## Selecting among crystals of space group P4mm by Debye temperature

The search looks among 8 crystals of space group P4mm for one with a Debye temperature of 395.2 K, within 3.0 K. Candidates are calculated one by one with EAM in LAMMPS 22 Jul 2025.

The table lists the known mean atomic mass of every candidate.

```
candidate	mean atomic mass (u)
Co2NiCu4Pt	78
FeCo2Pd	70
Co3Ni3Pt2	93
TaW2Mo	161
Co2Ni3Cu3	61
Fe2Co3Pt3	109
FeCo2Ni3	58
Fe2Co3Pd3	76
```

For crystals of space group P4mm, earlier results link the mean atomic mass to the Debye temperature: where the mean atomic mass is higher, the Debye temperature is mostly lower. The choice of candidates follows this. For FeCo2Pd, the first candidate, the Debye temperature comes out as 338.2 K. This is too low, so a crystal with a lower mean atomic mass is next: FeCo2Ni3, at 58 u. It gives 414.9 K. The last two results, joined by a straight line, point to a mean atomic mass of about 61 u. Co2Ni3Cu3, at 61 u, is the closest left and gives 404.2 K. Expected range for the mean atomic mass: 61 u to 70 u, from the results so far and the search rule. Target: 395.2 K. No untried candidate falls inside this range. Nearest computed value: 404.2 K, for Co2Ni3Cu3.